### Determination of the pressure at which Ge3C (P3m1) attains a target volume per atom

The pressure at which the volume per atom of Ge3C (P3m1) reaches 15.21 Å³, within 0.09 Å³, was sought by calculations at the LDA level with VASP. Calculations can be performed only at the following settings: 0, 4, 8 and 12 GPa.

The starting point was 0 GPa, for which 16.58 Å³ was found. So far the result is too high. It is known that pressure lowers the volume per atom. Accordingly, 8 GPa is chosen as the next setting, and 15.44 Å³ is obtained. Although the change was in the right direction, it was insufficient. A run at 12 GPa, further on, yielded 15.00 Å³. No setting is found that meets the tolerance. The results for the neighbouring settings 8 GPa and 12 GPa enclose the target of 15.21 Å³ without reaching it closely enough. The best result, 15.00 Å³, is recorded for 12 GPa. Linear interpolation gives about 10.1 GPa as the point where the target would be met.